**Identifying a crystal with the required mean nearest-neighbour distance from among crystals that contain antimony**

The task is to find which of 9 crystals that contain antimony has a mean nearest-neighbour distance of 2.64 Å, to within 0.04 Å. The mean nearest-neighbour distance is calculated for one candidate at a time with SevenNet-0+D3(BJ) in SevenNet 0.13.0. For guidance, the mean atomic mass of each candidate, already known, is tabulated below.

```
candidate         mean atomic mass (u)
KNa4LiSb2 (R-3m)                 47.69
KCdSb (P4/nmm)                   91.09
KSbO3 (R-3)                      41.77
SrZnSbF (P4/nmm)                 73.44
Ga4Sb3P (P-4m2)                  84.39
GaAlSb2 (P-4m2)                  85.06
Al4GaSb2P3 (R3m)                 51.41
AlGaSbAs (Pmm2)                  73.35
CsSbF6 (R-3)                     46.08
```

For crystals that contain antimony, previous results indicate that the mean nearest-neighbour distance is mostly larger where the mean atomic mass is higher. The choice of the next candidate follows this trend.

1. We began with KSbO3, which gives 2.13 Å.
2. Next comes SrZnSbF, chosen for its higher mean atomic mass of 73.44 u because the last result was too low, and it yields 2.63 Å.

This crystal fits the target, and the search stops here.